In this section I look for the share of Zn replaced by Mg that brings the formation energy of Zn2SiGeN4 (P2_1) to -0.8256 eV/atom, within 0.0100 eV/atom, with calculations done in GPAW 26.7.0 at the r2SCAN level. Only the settings 25, 50, 75 and 100 % were available for the runs.

I started with a run at 100 %, which gives -1.0223 eV/atom.

A value below the target was obtained in the first run, which used a setting at one end of the range. The search is therefore continued on the one remaining side, with 75 %. The result is -0.9253 eV/atom.

According to a straight line through the last two points, the target lies at about 49 %. The nearest setting that can be used is 50 %, which gives -0.8261 eV/atom.

This value is sufficiently close to the target, and so no further runs were needed.